# On the strain along [11-20] under uniaxial stress required for a specified minimum direct gap in Si3Ge3N8 (P-6)

The aim is to determine the strain along [11-20] under uniaxial stress at which the minimum direct gap of Si3Ge3N8 (P-6) reaches 3.256 eV to within 0.004 eV. The question is addressed through calculations with PBEsol in VASP 6.6.1. Runs were possible at -3, -2, -1 and 0 % only, and the discussion below is confined to these settings.

A first run is made at -1 %, yielding 3.230 eV.

The result is too low. Since one run alone does not indicate the direction in which to proceed, a further calculation follows at -3 %, which yields 3.269 eV.

Linear estimation from the two latest runs suggests a setting of about -2.3 %. The nearest available choice, -2 %, is calculated next and yields 3.258 eV.

This is sufficiently close to the target value of 3.256 eV, and the search ends here.